## Selecting one of the crystals of space group P4/mmm by its Young's modulus

Which of 11 crystals of space group P4/mmm has a Young's modulus of 290.12 GPa, within 8.00 GPa? The Young's modulus is calculated for one candidate at a time, with PET-OMat-S in UPET.

Earlier calculations provide the mean nearest-neighbour distance of all candidates. They are collected in the table below.

| candidate | mean nearest-neighbour distance (Å) |
|---|---|
| Mn2Cr2C | 2.03 |
| Al4Ni3Rh | 2.51 |
| Fe6CoPt | 2.50 |
| Lu5Y2GaN8 | 2.32 |
| TiAlN2 | 2.08 |
| Ti2NiMo | 2.67 |
| Al5RhW2 | 2.70 |
| AlCo5Si4 | 2.39 |
| AlPbAsSe | 2.86 |
| MnFe6Co | 2.45 |
| HfFePd6 | 2.76 |

In crystals of space group P4/mmm, the mean nearest-neighbour distance and the Young's modulus mostly move in opposite directions, as earlier results show. Those with a larger mean nearest-neighbour distance thus tend to have a lower Young's modulus. This guided the search.

First, AlCo5Si4 is tried. It gives a Young's modulus of 136.83 GPa. The result is below the target. So the next candidate has a smaller mean nearest-neighbour distance: Mn2Cr2C, at 2.03 Å. It gives 313.49 GPa. A straight line through the last two results puts the target at a mean nearest-neighbour distance of about 2.08 Å. Of the remaining candidates, TiAlN2 comes nearest, with 2.08 Å. It gives 377.59 GPa. For TiAlN2, the value went the wrong way. So the mean nearest-neighbour distance alone does not decide the result. The search goes on. Since the value is above the target, Lu5Y2GaN8 is chosen next for its larger mean nearest-neighbour distance of 2.32 Å. It yields 295.65 GPa. The crystal meets the condition. The search took four runs.